Using HSE06 in the unnamed plane-wave code, the biaxial strain in the (001) plane was adjusted from run to run to bring the band gap of In3As2P (Pmm2) to 0.44 eV, within 0.01 eV. Before these calculations, all geometries had been optimised using r2SCAN. The available settings are limited to -2, -1, 0, +1 and +2 %.

The first run, at 0 %, gives 0.66 eV. As the result exceeds the target and one run cannot indicate the way to go, a further calculation is done at +2 %, with a result of 0.44 eV. This meets the target within the tolerance, and the search finished after two runs.